Biaxial strain in the (010) plane required for a target in-plane stress in Si2GeO6 (C222)

Calculations with PBE+D3(BJ) in CP2K were used to find the biaxial strain in the (010) plane at which the in-plane stress of Si2GeO6 (C222) came to 1.73 GPa, to within 0.30 GPa. Runs were available for -2, -1, +1 and +2 %, and only for these.

The search began at +2 %, which gave 3.42 GPa.
−1 % was run next and gave −1.68 GPa. It lay on the side indicated by physics, since more stretching needs more tensile stress and the value so far had been too high.
A linear estimate from the last two runs put the target at about +1.0 %. The run was made at +1 %, the closest setting available, and gave 1.71 GPa.
The search ended here, since the result was within the tolerance.

The runs described above are listed below in the order in which they were carried out.

| strain (%) | in-plane stress (GPa) |
|---|---|
| 2 | 3.42 |
| −1 | −1.68 |
| 1 | 1.71 |